**Control of the lattice parameter a of CdS (rock salt) by way of the share of Cd replaced by Sb**

At which share of Cd replaced by Sb does the lattice parameter a of CdS (rock salt) reach 5.472 Å, within 0.004 Å? Calculations with PBEsol in the unnamed plane-wave code are used to find out. The accessible settings are limited to 0, 6.25, 12.5 and 25 %.

The first run, at 0 %, gives 5.397 Å. A value too low at the extreme setting leaves settings on one side only. Of these, 6.25 % comes next. Its result is 5.418 Å. A linear estimate from the last two results puts the target near 22.3 %. The closest setting available, 25 %, gives 5.471 Å. The target was 5.472 Å. This result is within the tolerance, so no further run is needed.